**Finding the share of Sc replaced by Zr that gives Sc4GaIn (P-6m2) a wanted mean nearest-neighbour distance**

For Sc4GaIn (P-6m2) I look for the share of Sc replaced by Zr that brings the mean nearest-neighbour distance to 2.8995 Å within 0.0010 Å. The runs are PBE calculations done in GPAW. For this question I am restricted to runs at 0, 25, 50, 75 and 100 %.

I start at 25 % and obtain 2.9026 Å. This lies too high, but from one point I cannot tell which way the setting should move. A second run at 0 % gives 2.9201 Å. The last step went the wrong way, so I turn to 50 %, on the other side. It gives 2.9002 Å. This is within the tolerance, so I stop here.

Below, in order of execution, are all the runs covered in this entry.

| share replaced (%) | mean nearest-neighbour distance (Å) |
|---|---|
| 25 | 2.9026 |
| 0 | 2.9201 |
| 50 | 2.9002 |